**Selecting among films with (001) faces by their work function**

Our target is a work function of 4.005 eV, within 0.080 eV, among 8 films with (001) faces. Candidates are calculated one at a time with PBE+D3 in CP2K 2026.2.

For reference, the table below lists the mean nearest-neighbour distance of each candidate, taken from earlier calculations.

\begin{tabular}{lrrr}
\hline
candidate & crystal structure & film & mean nearest-neighbour distance (Å) \\
\hline
LaSi(001) & Pnma & 11.9 Å & 2.777 \\
Sr2CuO3(001) & Immm & 6.4 Å & 2.175 \\
GeO2(001) & I4\_1/amd & 6.8 Å & 1.920 \\
LiAg2(001) & P2/m & 6.7 Å & 2.779 \\
MgCuO2(001) & – & 8 Å, Cu at the surface & 2.081 \\
LaB12(001) & Fm-3m & 3.8 Å & 1.737 \\
Ge5Pb(001) & C2/m & 9.8 Å & 2.559 \\
CuAuSn2(001) & Pnnm & 8.6 Å & 2.699 \\
\hline
\end{tabular}

In earlier results for films with (001) faces, candidates with a larger mean nearest-neighbour distance mostly had a smaller work function, so we let the mean nearest-neighbour distance steer the search.

For GeO2(001), the first candidate, we obtain 6.835 eV. Since the value is too high, the next candidate should have a larger mean nearest-neighbour distance. We chose CuAuSn2(001), with 2.699 Å, and found 4.470 eV. This is too high, so we turn to a crystal with a larger mean nearest-neighbour distance: LiAg2(001), whose mean nearest-neighbour distance is 2.779 Å. It gives 4.036 eV. This meets the target of 4.005 eV within the tolerance, so the search ends with this crystal.